Locating the strain along [11-20] under uniaxial stress that gives CoPtSeO (R3m) a chosen volume per atom

For CoPtSeO (R3m), the question is which strain along [11-20] under uniaxial stress gives a volume per atom of 14.04 Å³, to within 0.02 Å³. It is answered with PBE calculations in VASP 6.6.1. Calculations are restricted to -3, -1.5, 0, +1.5 and +3 %, with no values in between.

The first run, at 0 %, gives 14.22 Å³. The value so far is too high. Since stretching a crystal usually gives it more volume, the next setting is −3 %, which gives 14.05 Å³. This is within the tolerance, so the search ends.